To find the biaxial strain in the (001) plane at which Ga3SbAsP (Imm2) has a volume per atom of 23.96 Å³ within 0.02 Å³, runs at several settings are calculated with PET-OMat-S+D3(BJ) in UPET. Calculations are available only at -0.5, 0, +0.5 and +1 %.

The search begins at +1 %, which gives 24.07 Å³. So far the value is too high. It is known that stretching a crystal usually gives it more volume, and this points to +0.5 % as the next setting. The calculation there gives 23.95 Å³. The target is reached within the tolerance, and the search finishes here.